## Finding the shear strain between [11-20] and [0001] at which ScGaN2 (P3m1) reaches a given minimum direct gap

I looked for the shear strain between [11-20] and [0001] at which the minimum direct gap of ScGaN2 (P3m1) comes to 2.418 eV, within 0.005 eV, using PBE in VASP. The geometries come from a prior relaxation with PBEsol. The setup allows runs at 0, +1.8, +3.6 and +5.4 % and at no other settings.

Starting at +1.8 % gives 2.452 eV.

The value is too high. With only one run the direction is unknown, so I tried +5.4 %, which gives 2.374 eV.

Drawing a straight line through the last two results puts the target near +3.4 %. I ran the nearest setting, +3.6 %, and got 2.420 eV.

This lies within the tolerance of the target, which ends the search.